The aim here is to find the share of Si replaced by Ge for which HfSi2 (Cmcm) has a lattice parameter a of 3.676 Å, to within 0.002 Å. Calculations were carried out with GPAW 26.7.0 at the PBEsol level. Runs are available at 0, 5, 12.5 and 25 % and at no other settings.

We began at 5 %, which yields 3.667 Å. Since the first value is below the target and its dependence on the setting is not yet known, a second run at 12.5 % was made. The result is 3.675 Å. This lies within the tolerance, and the search ends here.